## Longitudinal speed of sound among crystals of space group P2/m

The aim is to find, among 14 crystals of space group P2/m, one with a longitudinal speed of sound of 6.912 km/s within 0.200 km/s. Candidates are calculated one after the other with PET-OMAD-S in UPET.

The table below gives the known mean atomic mass of every candidate.

| candidate | mean atomic mass (u) |
|---|---|
| Si5Sn | 43.19 |
| GeSn3 | 107.19 |
| TiMo7 | 89.94 |
| CuAu3Sb4 | 142.69 |
| NbMo3 | 95.19 |
| NbW3Si8 | 72.43 |
| AgW3 | 164.85 |
| YSc2N3 | 36.81 |
| Ge8Se5S3 | 67.00 |
| Hf5Nb3N8 | 80.20 |
| Y6ScAlN8 | 44.84 |
| BaMg2N2 | 42.79 |
| Ag3AuSn4 | 124.43 |
| Y2AlInN4 | 46.96 |

Earlier results for crystals of space group P2/m show that those with a higher mean atomic mass mostly have a lower longitudinal speed of sound. This trend guides the choice of candidates. The search begins with TiMo7. Its longitudinal speed of sound is 5.970 km/s. The value is too low, so we turn to Ge8Se5S3, whose mean atomic mass is lower at 67.00 u. Its result is 4.490 km/s. Against the rule of thumb, the value for Ge8Se5S3 departs from the target. The mean atomic mass is therefore only a partial guide, and the search continues. Being below the target, this calls for a lower mean atomic mass. YSc2N3, at 36.81 u, gives 8.694 km/s. A straight line through the last two results puts the target at a mean atomic mass of about 49.61 u. Of the remaining candidates, Y2AlInN4 comes nearest (46.96 u) and gives 6.811 km/s. This crystal satisfies the tolerance and is the one looked for, and the search concludes after four runs.